The search covers 12 crystals of space group Pm-3m and seeks a bulk modulus of 213.0 GPa, within 8.0 GPa. Each step is one PBEsol calculation in VASP. From earlier calculations, the candidates have the following volumes per atom:

| candidate | volume per atom (Å³) |
|---|---|
| Y3TlC | 22.96 |
| Sr3SbN | 27.20 |
| InFe3C | 11.10 |
| Ba3MgS4 | 29.11 |
| Y3TlP4 | 22.32 |
| K4BrCl3 | 31.76 |
| Ba3SrCl8 | 30.46 |
| Ca3SnS | 28.81 |
| K4Br3F | 32.35 |
| InNi3N | 11.15 |
| BaCd3O4 | 15.06 |
| SiPb3O | 23.56 |

For crystals of space group Pm-3m, a larger volume per atom has mostly gone with a lower bulk modulus in earlier results, and the choice follows this.

First candidate: K4Br3F, with 16.9 GPa. Too low, so next a crystal with a smaller volume per atom: InFe3C, at 11.10 Å³. It gives 230.7 GPa. A straight line through the last two results puts the target at a volume per atom of about 12.86 Å³. Of those left, InNi3N (11.15 Å³) is nearest and gives 210.4 GPa. With this result the target 213.0 GPa is met, and this crystal is the answer.